# Finding the right minimum direct gap among crystals of four elements

Which of 11 crystals of four elements had a minimum direct gap of 1.07 eV, within 0.09 eV? The minimum direct gap was calculated for one candidate at a time with LDA in SIESTA 5.4.2. All crystal structures had been relaxed beforehand using r2SCAN. The mean atomic mass was already known for every candidate, as the table below lists.

| candidate | structure | mean atomic mass (u) |
|---|---|---|
| TaNbH2O6 | R-3 | 37.19 |
| ZrGe2SnO6 | Fm-3m | 45.12 |
| KNa2AsO4 | I-42m | 28.00 |
| HfAg2PbO4 | P-6m2 | 83.18 |
| ZnAl4CdO8 | F-43m | 29.55 |
| KScSn2O6 | Amm2 | 41.75 |
| Al2Ga6AsP7 | P3m1 | 47.75 |
| Sc2Al2In3N7 | R3m | 41.88 |
| ZnIn4CdO8 | F-43m | 54.65 |
| AlGa2BN4 | Pm | 29.16 |
| Y2ScIn3N6 | C2 | 54.27 |

Previous calculations on crystals of four elements had shown a tendency for the minimum direct gap to be smaller when the mean atomic mass was higher. That tendency guided which candidate came next.

The calculation for ZnAl4CdO8, the first candidate, gave 3.32 eV.

The value was too high, pointing to a higher mean atomic mass. The next candidate, ZnIn4CdO8 with 54.65 u, gave 1.10 eV.

This was the crystal in question, since its value lay within the tolerance of the target.